Determination of the pressure that yields a prescribed lattice parameter c in V5CN4 (R-3m)

At which pressure does the lattice parameter c of V5CN4 (R-3m) come to 35.30 Å, within 0.02 Å? This is determined below with r2SCAN in the unnamed code. The settings considered here are restricted to 0, 3, 6 and 9 GPa.

The first run, at 6 GPa, yields 35.40 Å. It is known that pressure usually shortens the lattice parameters. With the current value too high, the calculation was therefore repeated at 9 GPa, which yielded 35.30 Å. The target is thus reached within the tolerance, and the search was completed after two runs.